A volume per atom of 13.537 Å³, to within 0.800 Å³, is wanted from among 13 crystals that contain tin. The volume per atom is worked out in the chgnet package with CHGNet 0.3.0, one crystal at a time. Known in advance for every candidate is its mean atomic mass, given here.

| candidate | mean atomic mass (u) |
|---|---|
| VSn3O8 (Immm) | 45 |
| SnC (P6_3mc) | 65 |
| Li3Ag3Sn2 (R3m) | 73 |
| CdCu2SnTe4 (I-42m) | 109 |
| ZnCu2SnTe3S (P1) | 91 |
| Ba2SnPbO6 (Fm-3m) | 70 |
| SnPbTeSe (R3m) | 133 |
| KLaSn2O6 (P4/mmm) | 51 |
| HfSnO4 (P-4m2) | 60 |
| La2NiSnO6 (P4/mmm) | 55 |
| MgSn5O6 (Cm) | 59 |
| BaSnO3 (cubic perovskite) | 61 |
| SnPb3Se4 (Cmmm) | 132 |

Earlier results suggest a rule for crystals that contain tin. Those with a higher mean atomic mass mostly show a larger volume per atom, and the next candidate is picked accordingly.

1. First candidate: MgSn5O6. It gives 19.780 Å³.
2. Since the value is too high, VSn3O8 is chosen for its lower mean atomic mass of 45 u. Its result is 12.005 Å³.
3. A straight line through the two latest results meets the target at a mean atomic mass of about 48 u. KLaSn2O6 (51 u) is the nearest still untried, and it gives 13.905 Å³.

The crystal matches the target of 13.537 Å³, so no further crystals need checking.